Calculations with PBE in VASP 6.6.1 were performed for one candidate at a time, in order to identify among 11 crystals that contain magnesium one whose density is 7.58 g/cm³, within 0.10 g/cm³. The following table gives the known mean atomic mass of every candidate.

```json
[
  {"candidate": "Mg2GeSnN4", "structure": "Pc", "mean atomic mass (u)": 37.0},
  {"candidate": "MgSc6HfO12", "structure": "C2", "mean atomic mass (u)": 33.2},
  {"candidate": "MgHg2Te2Se", "structure": "Imm2", "mean atomic mass (u)": 126.6},
  {"candidate": "Mg2ZnO3", "structure": "C2/c", "mean atomic mass (u)": 27.0},
  {"candidate": "Mg2CdAs2", "structure": "P-4m2", "mean atomic mass (u)": 62.2},
  {"candidate": "MgZn2Cd2O5", "structure": "C2/m", "mean atomic mass (u)": 46.0},
  {"candidate": "MgHgPb3Te5", "structure": "R3m", "mean atomic mass (u)": 148.4},
  {"candidate": "Mg2ZnCuO4", "structure": "P4mm", "mean atomic mass (u)": 30.2},
  {"candidate": "Mg3AsP", "structure": "Cmme", "mean atomic mass (u)": 35.8},
  {"candidate": "MgZn4O5", "structure": "I-4m2", "mean atomic mass (u)": 36.6},
  {"candidate": "MgTa2O6", "structure": "P4_2/mnm", "mean atomic mass (u)": 53.6}
]
```

In the search, use was made of the tendency, seen in earlier results for crystals that contain magnesium, of a higher mean atomic mass to go mostly with a higher density.

The calculation for MgZn2Cd2O5, taken first, gave 6.61 g/cm³. As the value fell short of the target, Mg2CdAs2, whose mean atomic mass is higher at 62.2 u, was calculated next and gave 4.67 g/cm³. For Mg2CdAs2, the value departed from the target, showing that the mean atomic mass is not all that matters. The search went on. A crystal with a higher mean atomic mass was needed after this low value, and MgHgPb3Te5, at 148.4 u, was calculated, giving 7.61 g/cm³. The result matches the target of 7.58 g/cm³, and the search among the crystals was ended.